The biaxial strain in the (0001) plane at which the mean nearest-neighbour distance of SiSn (P6_3mc) reaches 2.583 Å, within 0.001 Å, is sought by calculations with HSE06 in the unnamed code. Runs are possible only at the following settings: -1.5, -1, -0.5 and 0 %.

A first run is made at 0 % and gives 2.598 Å. Because stretching a crystal usually moves its atoms apart, and the value so far is too high, the search was moved to -0.5 %. A value of 2.592 Å was found. The last step went the right way but not far enough, so -1.5 %, further on, is run next. It gives 2.575 Å. A straight-line estimate through the last two points gives about -1.03 %. The nearest available setting is -1 %, and it yields 2.583 Å. The result is close enough to 2.583 Å, so the search is ended. In total, four runs were made.

A complete list of the runs, in the order in which they were carried out, is given below.

```
strain (%)	mean nearest-neighbour distance (Å)
0	2.598
-0.5	2.592
-1.5	2.575
-1	2.583
```